Target band gap within crystals of space group I-42d that contain nitrogen

We want a crystal with a band gap of 2.4 eV, within 0.1 eV, from a list of 16 crystals of space group I-42d that contain nitrogen. Method: PBEsol, program: VASP, one candidate per run.

For a start, here is the mean nearest-neighbour distance of each candidate from earlier calculations.

| candidate | mean nearest-neighbour distance (Å) |
|---|---|
| MgCN2 | 1.4326 |
| GaInN2 | 2.0057 |
| MgSnN2 | 2.0799 |
| Si2GeN4 | 1.7592 |
| MgHfN2 | 2.0644 |
| ZnGeN2 | 1.9071 |
| GeSn2N4 | 1.9244 |
| CaGeN2 | 2.0037 |
| CdGeN2 | 1.9637 |
| CuPN2 | 1.7567 |
| MgTiN2 | 1.9629 |
| HfSi2N4 | 1.7860 |
| TiCdN2 | 2.0025 |
| Ge2SiN4 | 1.7735 |
| SiC2N4 | 1.5236 |
| Hf2GeN4 | 1.9194 |

Among crystals of space group I-42d that contain nitrogen, a larger mean nearest-neighbour distance mostly goes with a smaller band gap in earlier results. We use that to guide the choice. Starting with MgCN2: 4.1 eV. Since the value exceeds the target, the next candidate is CuPN2, whose mean nearest-neighbour distance is larger at 1.7567 Å. Its result is 1.8 eV. Below target. Next is SiC2N4, with a smaller mean nearest-neighbour distance (1.5236 Å). Result: 2.5 eV. This is the crystal we were looking for, found after three runs.